The target is a maximum zone-centre phonon frequency without LO shift of 482.8 cm⁻¹, within 20.0 cm⁻¹. There are 11 crystals that contain zirconium to choose from. Each is calculated in turn with PET-OMat-S in UPET. The candidates and their known mean atomic masses are listed below.

```
candidate	structure	mean atomic mass (u)
Zr3HfN4	Cmmm	63.5
Zr2HfIn	Heusler	118.9
Zr5TaC4	P3m1	68.5
Zr2HfVO8	Pmm2	45.0
Zr4Se3S	Pm-3m	79.2
ZrTiNbN3	I4mm	45.7
CsZr2P2	I4/mmm	75.5
Zr2NbCN2	P3m1	52.6
ZrWTe8	P422	129.6
ZrSi7C8	P3m1	24.0
Zr2V2SiGe	P4mm	64.2
```

For crystals that contain zirconium, earlier results link the mean atomic mass and the maximum zone-centre phonon frequency without LO shift. A higher mean atomic mass mostly means a lower maximum zone-centre phonon frequency without LO shift. The choice of candidates follows this rule.

The first candidate is Zr2V2SiGe. Its maximum zone-centre phonon frequency without LO shift comes out at 355.3 cm⁻¹.

This is under the target. Next is ZrTiNbN3, with a lower mean atomic mass of 45.7 u. The result is 611.3 cm⁻¹.

A straight line through the last two results puts the target at a mean atomic mass of about 55.0 u. Of the candidates left, Zr2NbCN2 comes nearest, with 52.6 u. It gives 593.8 cm⁻¹.

The result is above the target. The next choice is Zr3HfN4, with a higher mean atomic mass of 63.5 u. It gives 491.0 cm⁻¹.

Zr3HfN4 meets the target with 491.0 cm⁻¹. This took four runs.